## Matching a set substitution energy within lead-doped crystals

Which of 12 lead-doped crystals has a substitution energy of 1.899 eV, within 0.200 eV? The substitution energy is calculated for one candidate at a time with r2SCAN in the unnamed plane-wave code. Previously calculated distance to the site's neighbours for each candidate:

```
candidate	crystal structure	defect	mean distance to neighbours (Å)
HfTi4N4	I4/m	Pb-doped, cell of 36 atoms	2.4078
PtIrMo6	Pm-3	Pb-doped, cell of 32 atoms	2.8568
Cu2ZnSnS4	I-42m	Pb-doped, cell of 32 atoms	2.7576
In3AgP2Te2	P-4m2	Pb-doped, cell of 32 atoms	2.8621
ScN	zinc blende	Pb-doped, cell of 32 atoms	2.3527
Al2In3As5	R3m	Pb-doped, cell of 40 atoms	2.7507
AgInTe2	I-42d	Pb-doped, cell of 32 atoms	3.0055
In5P3N2	R3m	Pb-doped, cell of 30 atoms	2.2224
AlGaIn3Sb5	R3m	Pb-doped, cell of 40 atoms	2.9358
Lu3GaO6	R-3	Pb-doped, cell of 40 atoms	2.2702
CuAuSn2	P-6m2	Pb-doped, cell of 32 atoms	2.9411
Mg2AgPd	P4/mmm	Pb-doped, cell of 32 atoms	3.1038
```

Trend from earlier results, limited to lead-doped crystals: larger distance to the site's neighbours, mostly lower substitution energy. Candidates are picked accordingly.

The first candidate is Pb-doped In3AgP2Te2, with a calculated substitution energy of 1.261 eV. This is too low, so the next candidate has a smaller distance to the site's neighbours: Pb-doped Cu2ZnSnS4, with 2.7576 Å. It gives 1.860 eV. This is the crystal that was looked for, after two runs.